Search among crystals of space group C2/c for a specified value of the band gap

Which of 13 crystals of space group C2/c has a band gap of 1.39 eV, to within 0.20 eV, is determined by calculating one candidate after another with HSE06 in VASP 6.6.1. The structures used here were obtained from a previous relaxation with PBE.

The table below summarizes the mean atomic mass of each candidate, which does not need to be calculated.

```
candidate	mean atomic mass (u)
V2O5	26.0
Li2TiO3	18.3
NiH2SO5	19.2
CaNiSi2O6	25.1
K2CO3	23.0
NbAg3O4	60.1
VAg3O4	54.8
AgSbS2	73.4
Li2CO3	12.3
AuSbS2	95.7
Li2PbO3	44.8
RbFeTe2	99.1
Pb3TeSe2	151.2
```

Candidates were chosen with reference to earlier results for crystals of space group C2/c, which show that a higher mean atomic mass mostly goes with a smaller band gap. A first calculation is performed for V2O5 and yields a band gap of 2.52 eV. Since the value is too high, the search moves to a higher mean atomic mass. For VAg3O4, with 54.8 u, 2.17 eV is obtained. As the value exceeds the target, a candidate with a higher mean atomic mass is chosen, namely AgSbS2 (73.4 u), which yields 2.10 eV. This result is too high, so a crystal with a higher mean atomic mass is taken next: AuSbS2, with a mean atomic mass of 95.7 u. It gives 2.19 eV. The rule of thumb is not followed by AuSbS2, whose result moved away from the target. Factors other than the mean atomic mass therefore play a role, and the search is continued. A crystal with a higher mean atomic mass is required because the result lies above the target. RbFeTe2, with a mean atomic mass of 99.1 u, is calculated next and gives 1.40 eV. This crystal is thus the one sought, and no further candidates were calculated. In total, five runs were made.